## Target substitution energy search in point defects in crystals that contain tungsten

Among 9 point defects in crystals that contain tungsten, we look for a substitution energy of −0.268 eV, to within 0.050 eV, running PET-OMat-S in UPET for one candidate after another.

Known values of the change in volume per atom, from earlier calculations, for each candidate:

| candidate | crystal structure | defect | change in volume (%) |
|---|---|---|---|
| HfW2 | cubic Laves | Y-doped, cell of 24 atoms | 1.105 |
| Nb2W2CN3 | Pm | Ti-doped, cell of 24 atoms | −0.443 |
| W2C | P-31m | Mo-doped, cell of 27 atoms | −0.062 |
| Nb4WMo3 | P4/mmm | Ta-doped, cell of 32 atoms | 0.474 |
| HfNbW2C3 | R3m | Zr-doped, cell of 28 atoms | 0.988 |
| WMoSi4 | Imma | Ge-doped, cell of 36 atoms | 0.501 |
| WS3 | ReO3 type | V-doped, cell of 32 atoms | −0.824 |
| TiWC | P3m1 | Hf-doped, cell of 27 atoms | 1.410 |
| Ti2WMoSi4 | Pmm2 | Sc-doped, cell of 32 atoms | 1.177 |

The choice is guided by earlier results for point defects in crystals that contain tungsten: where the change in volume per atom is larger, the substitution energy is mostly higher too. First up: Ti-doped Nb2W2CN3, with a substitution energy of −2.228 eV. Too low. Turning to a larger change in volume per atom, the next candidate is Y-doped HfW2 (1.105 %), which gives 1.057 eV. Drawing a straight line through the last two points suggests a change in volume per atom of roughly 0.481 %, so Ta-doped Nb4WMo3 (0.474 %) is next. It gives 0.207 eV. From the last two results, a straight line points to a change in volume per atom near 0.121 %. Running Mo-doped W2C, at −0.062 %, gives −0.269 eV. The search ends here, after four runs: this crystal meets the target, −0.268 eV.